At which biaxial strain in the (001) plane does the Poisson's ratio of ScInN2 (P-4m2) reach 0.362, within 0.001? Calculations with PBEsol in Quantum ESPRESSO answer this. The available settings are -1, -0.5, 0, +0.5 and +1 %. Runs at other settings are not possible.

The search starts at 0 % with a result of 0.359. This is too low, and one run does not show which way to go, so a second run is made at +0.5 %. It gives 0.356.

A straight line through the last two runs reaches the target at about −0.50 %. The nearest available setting, −0.5 %, gives 0.362. That is close enough to 0.362, and no further runs are made.